### Search for a target Young's modulus among crystals of space group R-3m

Which of 10 crystals of space group R-3m comes to a Young's modulus of 76 GPa, within 9 GPa, was determined through successive r2SCAN+rVV10 calculations in VASP 6.6.1, one candidate per run.

For each candidate, the mean nearest-neighbour distance had already been calculated. These values are as follows.

```
candidate	mean nearest-neighbour distance (Å)
Bi2Te2Se	3.06
SnPbI4	3.21
As	2.52
InAuO2	2.08
GeSnN2	2.29
SnPbBr4	3.01
ZrGeN2	2.29
GaInN2	2.19
CoCl2	2.43
InAgO2	2.10
```

The choice was guided by earlier results for crystals of space group R-3m, in which a larger mean nearest-neighbour distance usually accompanied a lower Young's modulus.

The first candidate is GeSnN2, whose Young's modulus comes out as 205 GPa.

As the value is above the target, SnPbBr4 is chosen next for its larger mean nearest-neighbour distance of 3.01 Å, and it gives 18 GPa.

The result lies below the target, and the search moves to a smaller mean nearest-neighbour distance. For As (2.52 Å) the calculation yields 73 GPa.

This crystal is therefore the one that was sought, and the search ended there.